### Which shear strain between [100] and [001] gives Ba3ZrTi2O9 (P4/mmm) the wanted mean nearest-neighbour distance

The task is to find the shear strain between [100] and [001] at which Ba3ZrTi2O9 (P4/mmm) has a mean nearest-neighbour distance of 2.1593 Å, to within 0.0007 Å. The calculations use r2SCAN in the unnamed plane-wave code. The choice of settings is limited to 0, +1.5, +3 and +4.5 %.

Starting at 0 % gives 2.1683 Å. The first result, taken at an end of the range, was too high. This leaves only one direction open. Running with +1.5 % gives 2.1639 Å.

A straight line through the last two runs reaches the target at about +3.1 %. The nearest available setting is +3 %, which gives 2.1594 Å. The result lies within the tolerance, and the target of 2.1593 Å is met after three runs.